**Screening crystals of space group Cm for a target effective hole mass**

The task is to find, among 11 crystals of space group Cm, a crystal with an effective hole mass of 2.519 mₑ, within 0.090 mₑ. Candidates are calculated one at a time with PBE+D3(BJ) in the unnamed code.

The table lists the band gap of the candidates, as obtained in earlier calculations.

| candidate | band gap (eV) |
|---|---|
| Al8Se7S | 1.21 |
| In4TeSeS2 | 0.49 |
| WMoSe3S | 0.81 |
| Mo3Se2S4 | 0.73 |
| Zr2HfSe2S4 | 0.47 |
| NbReMoS6 | 0.50 |
| AlGa2In3Se3S3 | 0.81 |
| Be2IBr3 | 4.87 |
| ZrHfSn4Se4S8 | 0.53 |
| SiGeP2 | 0.35 |
| VBrCl | 1.24 |

Among crystals of space group Cm, those with a larger band gap have mostly had a larger effective hole mass in earlier results, and the search uses this as a guide.

The search starts with AlGa2In3Se3S3, which gives 0.280 mₑ. This is below the target, so the next candidate has a larger band gap: Be2IBr3, with a band gap of 4.87 eV. It gives 2.521 mₑ. This crystal therefore meets the criterion, and the search stops after two runs.